Locating a desired value of volume per atom among crystals of space group P-43m

The question is which of 11 crystals of space group P-43m has a volume per atom of 8.991 Å³, within 0.900 Å³. The volume per atom is calculated with PBE in Quantum ESPRESSO, one candidate at a time.

Each candidate's mean atomic mass, which is known in advance, appears in the following table.

| candidate | mean atomic mass (u) |
|---|---|
| Zn3CdSe4 | 78 |
| GaB3As4 | 50 |
| SrLi3InTe4 | 82 |
| SiC7 | 14 |
| LiGaF4 | 25 |
| TaCu3S4 | 62 |
| KSrIn3P4 | 66 |
| In4AsP3 | 78 |
| Hf3TiO8 | 59 |
| Ga4AsP3 | 56 |
| Si3Ge4Sn | 62 |

The choice was guided by earlier results for crystals of space group P-43m, in which a higher mean atomic mass usually accompanied a larger volume per atom. A calculation for SrLi3InTe4, the first candidate, yields 34.496 Å³. Since the value exceeds the target, the next candidate is SiC7, whose mean atomic mass is lower at 14 u. Its result is 6.912 Å³. Drawing a straight line through the last two points suggests a mean atomic mass of roughly 19 u, and LiGaF4, at 25 u, is the closest candidate left. Its value is 13.141 Å³. The search ended without a match. Taken together, the results and the rule that guided the search place the sought crystal at a mean atomic mass between 14 u and 25 u, yet none of the remaining candidates falls within that interval. The closest value obtained was that of SiC7, at 6.912 Å³.